### Finding a chosen band gap in one of the crystals of space group Imm2

Goal: find among 13 crystals of space group Imm2 one with a band gap of 1.0 eV within 0.1 eV. Candidates are calculated one after another using PBEsol+D3 in GPAW 26.7.0. Before these calculations, the geometries were relaxed with PBE. Known mean atomic mass of each candidate:

| candidate | mean atomic mass (u) |
|---|---|
| MgZn2TeS2 | 58 |
| GaIn4As5 | 90 |
| In3Sb2As | 110 |
| In2Te3 | 122 |
| Zn2CdTeS2 | 72 |
| AlGa2SbAs2 | 73 |
| AlGa2As2P | 58 |
| In2TeS2 | 84 |
| LaZn2Si2 | 65 |
| Si3Ge3N8 | 30 |
| SrZn2Si2 | 55 |
| CaZn2TeS2 | 60 |
| Zn2BeTeS2 | 55 |

Guide for this search: among crystals of space group Imm2, those with a higher mean atomic mass mostly have a smaller band gap. This comes from earlier results.

The search starts with In2Te3, which gives 0.0 eV. The value is too low, so the search moves to a lower mean atomic mass. In2TeS2 has 84 u, and its result is 0.0 eV. Too low. So the next pick has a lower mean atomic mass. Zn2BeTeS2, with 55 u, gives 1.3 eV. Linear estimate: mean atomic mass about 62 u. Closest left: CaZn2TeS2, at 60 u. Value: 0.5 eV. That is too low. Next comes a crystal with a lower mean atomic mass: MgZn2TeS2, at 58 u. It gives 1.0 eV. This is the crystal that was looked for. The search ends here.